# Locating a crystal with a set surface energy among films with (110) faces that contain tungsten

Calculations with EAM in LAMMPS are made for one candidate at a time to find which of 16 films with (110) faces that contain tungsten has a surface energy of 2.31 J/m² to within 0.02 J/m². For each candidate, the mean nearest-neighbour distance from earlier calculations is as follows.

```
candidate     crystal structure    film  mean nearest-neighbour distance (Å)
Re2W5(110)                 C2/m   4.3 Å                               2.6281
Ta2W2Mo(110)               I4mm   4.6 Å                               2.7200
Ta4WMo5(110)             P4/mmm   9.0 Å                               2.7328
TaW3(110)                 Fm-3m   9.0 Å                               2.7395
W2Mo(110)                  Cmme   5.1 Å                               2.6513
W3Mo4(110)                 C2/m  12.9 Å                               2.7000
W2Mo5(110)                 C2/m  13.0 Å                               2.6960
FeW3(110)                 Fm-3m   4.4 Å                               2.5811
AgW4(110)                I4/mmm   9.1 Å                               2.7131
Ta2W(110)                P4/mmm   4.6 Å                               2.7485
Ta5W4Mo(110)             P4/mmm   9.1 Å                               2.7603
W(110)                      bcc   9.0 Å                               2.6747
TaW2Mo2(110)             I4/mmm   9.0 Å                               2.7157
CuPt2W(110)              P4/mmm   7.8 Å                               2.6814
TaW(110)              CsCl type   6.9 Å                               2.7589
WMo6(110)                  C2/m  13.0 Å                               2.6947
```

For films with (110) faces that contain tungsten, earlier results link a larger mean nearest-neighbour distance to a mostly lower surface energy. The next candidate is chosen on that basis.

The search begins with CuPt2W(110), for which the result is 2.27 J/m².

This is too low, so a crystal with a smaller mean nearest-neighbour distance is next: W(110), with 2.6747 Å. It gives 2.31 J/m².

This crystal meets the target, and no further candidates need to be checked.